### Finding the pressure that gives TaVWN3 (Amm2) a target lattice parameter b

This search asks at which pressure the lattice parameter b of TaVWN3 (Amm2) reaches 2.8320 Å, within 0.0009 Å. PET-OMAD-S calculations in UPET answer it. Runs exist only at the following settings: 0, 1.5, 3 and 6 GPa.

Starting at 3 GPa, the calculation gives 2.8404 Å. The current value is too high, and pressure usually shortens the lattice parameters. The search therefore continues with 6 GPa, where it finds 2.8314 Å. The target, 2.8320 Å, is reached within the tolerance, and the search stops. By interpolation, the value would be exactly 2.8320 Å at about 5.80 GPa.